The lattice parameter c of AlBAsN (R3m) is to be brought to 16.258 Å, within 0.010 Å, by varying the pressure. Each run is a rev-vdW-DF2 calculation in VASP. Only the settings 0, 2, 4 and 6 GPa are available for runs.

A first run at 0 GPa yields 16.329 Å. The result so far is too high. As pressure usually shortens the lattice parameters, the search moves to 2 GPa, which yields 16.256 Å.

This matches the target of 16.258 Å within the tolerance, so the search ends after two runs. For exactly 16.258 Å, interpolation between runs gives about 1.95 GPa.